Dependence of the density of ScN (rock salt) on pressure

At which pressure does the density of ScN (rock salt) come to 4.403 g/cm³, within 0.020 g/cm³? We answer this with r2SCAN calculations in GPAW. Calculations are available only at 0, 5, 10, 15 and 20 GPa.

A first run at 0 GPa returns 4.302 g/cm³. It is known that pressure raises the density. As the result was too low, the search moved to 10 GPa and obtained 4.491 g/cm³. The linear estimate from the last two runs places the target near 5.3 GPa. We run at 5 GPa, the closest available setting, and obtain 4.399 g/cm³. The target of 4.403 g/cm³ is thus met within the tolerance, and the search stops here.